Among 11 crystals of space group P1 that contain antimony, I searched for one with a formation energy of -0.088 eV/atom, to within 0.008 eV/atom, calculating candidates one by one with PET-OMat-S+D3(BJ) in UPET. For reference, here is the mean nearest-neighbour distance of every candidate from earlier calculations.

| candidate | mean nearest-neighbour distance (Å) |
|---|---|
| In7Sb3As3P | 2.659 |
| TaNbSb2 | 2.773 |
| Al7Sb3As3P | 2.471 |
| Al5Ga3Sb7As | 2.603 |
| Al12BiSb2As3P6 | 2.413 |
| AlGa2SbAs2 | 2.487 |
| Bi6Sb2Te10SeS | 2.984 |
| Ga5SbAsP3 | 2.398 |
| Ga7Sb3As3P | 2.471 |
| Al5GaSb2As4 | 2.488 |
| BiSb5Te3Se4S2 | 2.804 |

For crystals of space group P1 that contain antimony, earlier results suggest that the formation energy is mostly higher when the mean nearest-neighbour distance is larger. I pick the next candidate with this in mind.

I start with Ga7Sb3As3P, which gives -0.198 eV/atom. That is too low, so I take a crystal with a larger mean nearest-neighbour distance: TaNbSb2, with 2.773 Å. It gives -0.082 eV/atom. I stop at TaNbSb2, which gives -0.082 eV/atom, close enough to -0.088 eV/atom. I needed two runs.